We look for a crystal among 10 crystals that contain niobium whose Young's modulus is 339 GPa, within 10 GPa. The Young's modulus is calculated with PET-OMAD-S, using UPET 0.3.1, for one candidate after the other. The volume per atom of each candidate is known from earlier calculations and is listed below.

| candidate | structure | volume per atom (Å³) |
|---|---|---|
| HfTaNb2C4 | I-4m2 | 11.3 |
| NbW2Mo2Si10 | Fmmm | 13.5 |
| Nb3Cu2TeS6 | Amm2 | 18.3 |
| Zr2Nb2CN3 | P4mm | 11.3 |
| TiNb2N3 | Cmcm | 10.1 |
| NbAlWN3 | P-62m | 10.6 |
| TaNbWC3 | P3m1 | 10.7 |
| Nb2Mo | Fmmm | 16.7 |
| Nb6WAs5C2 | P3m1 | 15.1 |
| NbWMo2 | Pm | 15.9 |

For crystals that contain niobium, a larger volume per atom has mostly gone together with a lower Young's modulus in earlier results, and this helps us decide which candidate to try.

A first calculation for NbWMo2 gives 234 GPa. Since the result is below the target, we look for a smaller volume per atom. NbW2Mo2Si10, at 13.5 Å³, gives 366 GPa. That is too high. Moving to a larger volume per atom, we take Nb6WAs5C2, whose volume per atom is 15.1 Å³. Its result is 277 GPa. The search ends without finding the crystal. As the rule guiding the search and the results so far suggest, its volume per atom should be between 13.5 Å³ and 15.1 Å³. No candidate that has not yet been tried lies in this interval. Of the crystals computed, NbW2Mo2Si10 gave the closest value, 366 GPa.